## Thickness of a film with (110) faces and the minimum direct gap of BaTe (rock salt)

We search for the thickness of a film with (110) faces that brings the minimum direct gap of BaTe (rock salt) to 1.247 eV within 0.020 eV, using PBE in GPAW. We can run calculations only at 7.5, 12.5, 17.5 and 22.6 Å.

A first calculation at 7.5 Å returns 0.909 eV.

The first run takes the outermost setting and undershoots the target. With settings available on one side only, 12.5 Å comes next and produces 1.254 eV. That meets the target of 1.247 eV within the tolerance, and the search stops.